**Tuning the band gap of Ge3SnO8 (C2/m) by strain along [100] under uniaxial stress**

The aim is to find the strain along [100] under uniaxial stress at which the band gap of Ge3SnO8 (C2/m) reaches 3.139 eV, within 0.006 eV. Calculations with HSE06@PBE in GPAW 26.7.0 are used to answer this. The geometries come from an earlier relaxation with r2SCAN. Runs can be carried out at -2, -1, 0, +1 and +2 %, and at no other settings.

Starting at -1 %, the calculation returns 3.175 eV. This is above the target, and a single run does not show in which direction to move, so a second run is made at 0 %. It gives 3.141 eV. Since the target of 3.139 eV is met within the tolerance, the search stops here.